Target: a pressure of 10.1 GPa for BAs (zinc blende), within 0.9 GPa. Setting: volume per atom. Method: HSE06 in the unnamed code. Calculations are available only at 12.77, 13.177, 13.585, 13.741, 13.9 and 14.4 Å³.

Run one uses 13.177 Å³ and gives 4.7 GPa. Because a smaller volume means a higher pressure, a result that is too low points to 12.77 Å³. That setting gives 10.2 GPa. The target is reached within the tolerance. In total, two runs were made. An interpolation between the runs places exactly 10.1 GPa at about 12.777 Å³.